## Finding a crystal with the wanted mean nearest-neighbour distance among crystals of four elements

I looked for a crystal among 13 crystals of four elements with a mean nearest-neighbour distance of 2.09 Å, give or take 0.02 Å. Each candidate was calculated in turn with PBEsol in VASP.

The candidates, with their known mean atomic mass:

```
candidate	mean atomic mass (u)
Ti2SnPb3O9 (Cmmm)	65
Al4GaSb3As2 (Cm)	69
Nd2FeRhO6 (P4/mmm)	54
CaLi2SiO4 (I-42m)	18
ZnCdAsBr (R3m)	83
FePb2BiO6 (Fm-3m)	78
HfTi4CN4 (Imm2)	44
Ni5Pd3Si2Ge2 (P3m1)	68
Ti2NiPtSn2 (R3m)	98
PdPt3Si3Ge (Pm)	106
In4TeSeO4 (Cmmm)	73
La2AlGaSe6 (P4/mmm)	85
Cu7Ag4AuSn4 (P-43m)	97
```

In earlier results for crystals of four elements, the mean nearest-neighbour distance is mostly larger when the mean atomic mass is higher. This trend guides the choice.

For Nd2FeRhO6, the first one I calculated, the mean nearest-neighbour distance is 2.06 Å.

Below the target, so I went to a higher mean atomic mass. Ti2SnPb3O9 (65 u) gives 2.09 Å.

This crystal is the match, and the search is finished after two runs.